Among 9 crystals of space group P4/mmm, one with a net spin moment per atom of 1.181 μB ± 0.080 μB is to be found. PBEsol calculations in Quantum ESPRESSO are made for one candidate at a time. From earlier calculations, the following values of density of states near the Fermi level are available for the candidates:

| candidate | DOS within 0.2 eV of the Fermi level (states/eV per atom) |
|---|---|
| CdCoO3 | 0.552 |
| HfRuSn2O6 | 0.375 |
| Fe6CoPt | 0.593 |
| MnFe6Pt | 1.049 |
| Mn6ZnAlC2 | 0.810 |
| CoSi2 | 0.586 |
| Al2CoNi | 0.566 |
| Fe3Pd4Pt | 0.764 |
| Li2HfVO4 | 0.263 |

Previous calculations on crystals of space group P4/mmm mostly show a larger net spin moment per atom for those with a higher density of states near the Fermi level. The search was guided accordingly.

A first calculation for Al2CoNi yields 0.113 μB. The value lies below the target, and a candidate with a higher density of states near the Fermi level is taken: Mn6ZnAlC2 (0.810 states/eV per atom), which gives 0.960 μB. Since the value is too low, a higher density of states near the Fermi level is looked for. MnFe6Pt (1.049 states/eV per atom) is chosen and gives 2.097 μB. Search outcome: no match. According to the guiding rule and the values computed so far, the wanted crystal should have a density of states near the Fermi level in the range 0.810 states/eV per atom to 1.049 states/eV per atom. No candidate left untested falls within this range. The closest value, 0.960 μB, was given by Mn6ZnAlC2.